## Screening crystals of space group Pm-3m that contain nitrogen for a chosen elastic constant C11

Among 11 crystals of space group Pm-3m that contain nitrogen, we look for one whose elastic constant C11 equals 287.55 GPa to within 20.00 GPa. The elastic constant C11 is calculated with PBEsol in the unnamed code, one candidate after another.

The following table summarises the formation energy for all candidates, as obtained in earlier calculations.

| candidate | formation energy (eV/atom) |
|---|---|
| Hf3CuN4 | −1.373 |
| HfTi3CN3 | −1.678 |
| HfTa3CN3 | −1.176 |
| MgHf3N4 | −1.766 |
| Ti3CdN | −0.928 |
| Zr4C3N | −1.225 |
| Cr4C3N | −0.065 |
| NbSi3N4 | −0.005 |
| Hf3SiN4 | −1.287 |
| Y3MgN | −0.786 |
| GaCu3N | 0.270 |

For crystals of space group Pm-3m that contain nitrogen, earlier results suggest that the formation energy and the elastic constant C11 tend to move in opposite directions: a higher formation energy mostly comes with a lower elastic constant C11. This helps us choose among the candidates. Our first choice is Y3MgN, for which we obtain 137.39 GPa. As the last result is too low, we pick Hf3CuN4, whose formation energy of −1.373 eV/atom is lower, and find 525.55 GPa. A straight line through the last two results puts the target at a formation energy of about −1.013 eV/atom. Of the crystals left, Ti3CdN comes nearest, with −0.928 eV/atom, and it gives 298.59 GPa. This crystal thus meets the target of 287.55 GPa within the tolerance, and the search is complete after three runs.